The question is which of 11 crystals that contain potassium has a band gap of 2.741 eV, within 0.080 eV. The band gap is calculated with LDA in PySCF, one candidate at a time. Before these runs, all structures were relaxed with PBE. The table lists the known mean atomic mass for each candidate.

```
candidate                 mean atomic mass (u)
KTaO3 (cubic perovskite)                  53.6
KTaAg2S4 (I-42m)                          70.5
Cs3KAg2BiSb (Pm)                         123.0
Cs2K2Ag2BiSb (Pm)                        111.3
CsK3Se6 (Cm)                              72.4
K2Si2Sn2O7 (P-3m1)                        37.2
KAg2PS4 (I-42m)                           51.8
K2TaNbO6 (Fm-3m)                          44.8
CsK3Ag2BiSb (Pm)                          99.6
KNbAg2S4 (I-42m)                          59.5
K2Si2Pb2O7 (P-3)                          50.8
```

For crystals that contain potassium, earlier results suggest that a higher mean atomic mass usually comes with a smaller band gap, so the choice follows that trend. A first run on CsK3Ag2BiSb yields 0.775 eV. With the last result too low, K2Si2Sn2O7 follows (mean atomic mass 37.2 u, which is lower), and it gives 2.733 eV. With that, the search is over, since this crystal meets the target within tolerance.